The question was at which strain along [0001] under uniaxial stress the volume per atom of Ga3InO6 (R3) would be 10.303 Å³, with a tolerance of 0.006 Å³. It was answered by runs with PBEsol in VASP 6.6.1. The available settings were limited to -2.25, -1.5, -0.75 and 0 %, and no runs were made at other values.

The search began at 0 %, where the calculation gave 10.430 Å³. It was known that stretching a crystal usually gives it more volume. As the value was too high, -0.75 % was chosen next, and it gave 10.389 Å³.

A linear estimate from the last two runs gave about -2.32 %, and the calculation was therefore made at -2.25 %, the nearest setting, yielding 10.306 Å³. This was within the tolerance, and the search ended.